**Selecting one of the crystals of space group Pm that contain nitrogen by its density**

The task is to find, among 11 crystals of space group Pm that contain nitrogen, one with a density of 3.15 g/cm³ ± 0.30 g/cm³. Candidates are calculated one after another with PET-OMat-S in UPET 0.3.1. As a guide, the mean atomic mass of each candidate, already known, is listed in the following table.

| candidate | mean atomic mass (u) |
|---|---|
| Hf3SiGe2N8 | 58.6 |
| Al4Ga3BN8 | 27.5 |
| HfW2MoN4 | 87.3 |
| Si5SnN8 | 26.5 |
| AlIn2AsN2 | 59.9 |
| ScAl3N4 | 22.7 |
| Al2AsN | 35.7 |
| Hf2Nb2CN3 | 74.6 |
| In4As2PN | 81.8 |
| Al4Ga4P3N5 | 34.4 |
| AlGaIn2N4 | 47.8 |

A guide for the search comes from earlier results for crystals of space group Pm that contain nitrogen. Within this group, a higher mean atomic mass mostly goes with a higher density. The first candidate is Hf2Nb2CN3, with a density of 10.71 g/cm³. The result lies above the target, which points to a lower mean atomic mass. The next candidate is ScAl3N4, with 22.7 u, and it gives 3.27 g/cm³. With this the search is complete. This crystal meets the target of 3.15 g/cm³ within the tolerance.